This search finds the pressure that brings the minimum direct gap of Cd3Te2Se (Imm2) to 0.63 eV, with a tolerance of 0.02 eV. All runs were done with LDA in SIESTA 5.4.2. Structural relaxation was done separately, with PBEsol, ahead of the calculations reported here. For this question, the choice is limited to 0, 2, 4 and 8 GPa, since those are the only settings at which runs are possible.

A first calculation at 0 GPa returns 0.49 eV. We began at the edge of the range of settings, and the value fell short. The search can only continue on the remaining side, and the next candidate is 2 GPa, giving 0.62 eV. This is acceptably close to the target of 0.63 eV, so the search is complete.